For SrNbO3 (cubic perovskite), the biaxial strain in the (001) plane was sought at which the strain normal to the plane equals -0.21 % to within 0.05 %, using UPET 0.3.1 with PET-MAD-S 1.6. The runs are restricted to the settings -1, -0.5, +0.5 and +1 %.

The first setting tested was -1 %, giving 0.50 %. It is known that a crystal that is stretched in a plane usually gets thinner across it. Because the current value is too high, +0.5 % was chosen next, and it yielded -0.24 %. The target of -0.21 % is thereby met within the tolerance, and the search was stopped. Interpolation between the runs indicates that exactly -0.21 % would be reached at about +0.439 %.